We look for the biaxial strain in the (11-20) plane that brings the in-plane stress of TiTaSi2C4 (P3m1) to 3.447 GPa (tolerance 0.600 GPa), calculating with PET-OMAD-S in UPET 0.3.1. Calculations can be done at -1.6, -0.8, +0.8 and +1.6 % and at no other setting.

The search begins at -1.6 %, with a result of -6.026 GPa. So far the result is too low. We know that more stretching needs more tensile stress. That points to +0.8 %, which gives 3.107 GPa. Close enough to the target of 3.447 GPa. The search ends after two runs.